## Identifying, among films with (010) faces, a crystal with a given ionisation energy

The question is which of 10 films with (010) faces has an ionisation energy of 6.4 eV, within 0.1 eV. The ionisation energy is calculated with HSE06 in VASP 6.6.1, one candidate at a time. All calculations start from geometries that had been relaxed with PBE. Values of the band gap from earlier calculations are available for all candidates and are given in the table.

\begin{tabular}{lrrr}
\hline
candidate & crystal structure & film & band gap (eV) \\
\hline
TiO2(010) & Pnma & 9.4 Å & 4.42 \\
Ba2LaNbO6(010) & C2/m & 12.3 Å & 3.65 \\
Ge5Te4S(010) & Cm & 8.3 Å & 1.26 \\
GeSe2(010) & Fdd2 & 22.1 Å & 1.98 \\
Si2SeC2O7(010) & – & 8 Å, Se at the surface & 3.58 \\
Ba3Zn2As4(010) & C2/m & 9.0 Å & 0.54 \\
Al2GaAs2P(010) & Imm2 & 12.0 Å & 1.78 \\
Si5Ge(010) & Imm2 & 11.7 Å, H-capped & 1.62 \\
YSc2N3(010) & Immm & 7.0 Å & 1.25 \\
Ga2InSb3(010) & Imm2 & 20.2 Å & 0.84 \\
\hline
\end{tabular}

The choice was guided by earlier results for films with (010) faces, in which a larger band gap usually accompanied a higher ionisation energy. The search begins with Ga2InSb3(010), which gives 4.8 eV. Too low a value calls for a larger band gap, so GeSe2(010), with 1.98 eV, follows and gives 6.4 eV. Its result meets the target of 6.4 eV within the tolerance, which identifies it as the crystal sought.